## Finding the biaxial strain in its plane at which WMoS4 (single layer) reaches a target electron affinity

For WMoS4 (single layer), we look for the biaxial strain in its plane that brings the electron affinity to 4.19 eV, within 0.02 eV. The runs are done with PBE in VASP. Runs can only be done at -1, -0.5, 0, +0.5 and +1 %. Nothing in between is available.

A first run at -0.5 % gives a value of 4.01 eV.
The value is below the target. To find the direction, a second run is made at 0 %, giving 4.10 eV.
From a linear estimate through the last two points, the target lies near +0.50 %. The closest available setting, +0.5 %, yields 4.18 eV.
This lies within the tolerance, and the search ends.